Finding the biaxial strain in the (001) plane that gives MgGa2GeN4 (I-4) a chosen band gap

We want to find the biaxial strain in the (001) plane at which MgGa2GeN4 (I-4) has a band gap of 1.87 eV, give or take 0.01 eV. To do so, we run calculations with PBEsol in the unnamed plane-wave code. The calculations can only be carried out at a fixed set of settings, namely -0.75, 0, +0.75 and +1.5 %.

Starting at 0 %, the calculation returns 1.94 eV. Since the result lies above the target and one run says nothing about the trend, a second run follows at +0.75 %. The result is 1.90 eV. The last two points, joined by a straight line, suggest about +1.31 %. So the next run is at +1.5 %, the nearest setting, with a result of 1.87 eV. At +1.5 % we get 1.87 eV, close enough to 1.87 eV. The search is complete after three runs.